Selecting from point defects in crystals that contain magnesium by gap between filled and empty levels

The aim is to find, among 10 point defects in crystals that contain magnesium, a crystal whose gap between filled and empty levels is 0.249 eV to within 0.040 eV. Candidates are calculated one after another using PBEsol in GPAW 26.7.0.

Earlier calculations provide the distance to the site's neighbours for every candidate, as given in the following table.

```
candidate,crystal structure,defect,mean distance to neighbours (Å)
CsMgF3,cubic perovskite,12.5% In,2.29
MgSc2Se4,I4_1/amd,"S-doped, cell of 28 atoms",2.55
MgCdTe2,R3m,"25% V, +0.75% biaxial strain in the (0001) plane",2.70
MgGa2SnAs4,I-42m,"Tl-doped, cell of 32 atoms",2.67
MgZn2CdS4,R3m,"Al-doped, cell of 32 atoms",2.32
MgZn5O6,P3m1,"Cl-doped, cell of 36 atoms",2.42
MgIn2S4,spinel,"Br-doped, cell of 28 atoms",2.88
Mg6SiGe2,Immm,25% Sb,2.91
MgAl2H8,–,"Cd-doped, sheet, cell of 44 atoms",1.79
MgSiAs2,I-42d,"P-doped, cell of 32 atoms",2.41
```

The selection is guided by a trend seen in earlier results for point defects in crystals that contain magnesium: those with a larger distance to the site's neighbours tend to have a smaller gap between filled and empty levels. The first candidate is Cl-doped MgZn5O6, with a gap between filled and empty levels of 0.000 eV. Since the value falls short of the target, the next candidate has a smaller distance to the site's neighbours. This is Al-doped MgZn2CdS4 (2.32 Å), which yields 0.000 eV. The result is too low, so a crystal with a smaller distance to the site's neighbours is taken next: CsMgF3 with 12.5% In, with a distance to the site's neighbours of 2.29 Å. It gives 0.270 eV. This crystal therefore meets the requirement, and the search concludes after three runs.